# Finding a target effective electron mass among crystals of space group Cm

The question is which of 10 crystals of space group Cm has an effective electron mass of 0.658 mₑ, within 0.030 mₑ. We calculate the effective electron mass one candidate at a time with PBEsol in Quantum ESPRESSO. All structures used here come from an earlier relaxation with PBE. We already have the band gap of every candidate from earlier calculations. The table sums it up.

| candidate | band gap (eV) |
|---|---|
| ZnCdSn2O6 | 0.8 |
| ScAlInN3 | 1.7 |
| Al6Sb3AsP2 | 0.3 |
| NaLi2C3N3O3 | 4.6 |
| Na2LiC3N3O3 | 4.5 |
| TaNbAl2O8 | 3.7 |
| ScAl2GaN4 | 2.9 |
| AlBN2 | 2.1 |
| Al6Sb3As2P | 0.3 |
| MgZn3O4 | 1.2 |

Within crystals of space group Cm, the effective electron mass is mostly larger when the band gap is larger, based on earlier results. We lean on that here. The first candidate is ZnCdSn2O6, and its effective electron mass comes out at 0.171 mₑ. The result is below target, so a larger band gap is called for. ScAl2GaN4 has 2.9 eV and comes out at 0.279 mₑ. Since the value is too low, we try Na2LiC3N3O3, which has a larger band gap of 4.5 eV. Result: 0.667 mₑ. That matches the target of 0.658 mₑ, and the search ends with this crystal.